Calculations with LAMMPS 22 Jul 2025 at the MEAM level were carried out candidate by candidate to find which of 11 crystals of two elements has a Young's modulus of 229 GPa within 6 GPa. Earlier calculations provide the mean nearest-neighbour distance for every candidate, as summarized below.

```
candidate          mean nearest-neighbour distance (Å)
Fe6Co (C2/m)                                      2.46
Co3Cu2 (Immm)                                     2.49
Cu5Pt (P2/m)                                      2.56
SiC (zinc blende)                                 1.89
FePd3 (Pmmm)                                      2.72
FeCo8 (I4/mmm)                                    2.47
CoNi2 (C2/m)                                      2.49
CoCu (P4/mmm)                                     2.53
Fe4Ni (I4/mmm)                                    2.47
Co7Ni2 (P-31m)                                    2.50
AlCo (CsCl type)                                  2.48
```

Since earlier results for crystals of two elements show that a larger mean nearest-neighbour distance mostly goes with a lower Young's modulus, the candidates are chosen with this in mind.

We began with AlCo, whose Young's modulus comes out as 271 GPa.

Being too high, this led us to a candidate with a larger mean nearest-neighbour distance, namely Cu5Pt (2.56 Å), for which the calculation gives 132 GPa.

On a linear estimate, the target should be met at a mean nearest-neighbour distance near 2.50 Å. Co7Ni2, with a mean nearest-neighbour distance of 2.50 Å, is the nearest of the remaining crystals and gives 231 GPa.

This crystal is therefore the one that was looked for, and the search ends after three runs.